# Finding the share of Si replaced by Ge at which SiC (zinc blende) reaches a target electronic permittivity

In this protocol the share of Si replaced by Ge is varied until the electronic permittivity of SiC (zinc blende), calculated with PBE in VASP 6.6.1, matches 7.6 within 0.1. The setup permits computations at 0, 25, 50, 75 and 100 %, and no further settings are included in the series.

The first run, at 75 %, gives 7.8. The result lies above the target. One run alone does not reveal the direction in which to move, so we try 50 % next and obtain 7.6. The result therefore agrees with the target of 7.6 within the tolerance, and no further runs are needed.